### Share of Se replaced by S needed for Bi2Te2Se (single layer) to reach a target mean nearest-neighbour distance

The task was to find the share of Se replaced by S at which the mean nearest-neighbour distance of Bi2Te2Se (single layer) reached 3.0665 Å, within 0.0020 Å. This was determined with PBE calculations in Quantum ESPRESSO 7.5. Only the settings 0, 33.3, 66.7 and 100 % were available for runs.

The starting point was 0 %. The result was 3.0756 Å. The search started from an end setting, where the value was found to be too high. This left settings on one side only. 66.7 % followed and yielded 3.0537 Å. A linear estimate from the last two results put the target at about 28 %. The run was made at 33.3 %, the closest setting, and gave 3.0654 Å. This was within the tolerance, and the search ended after three runs.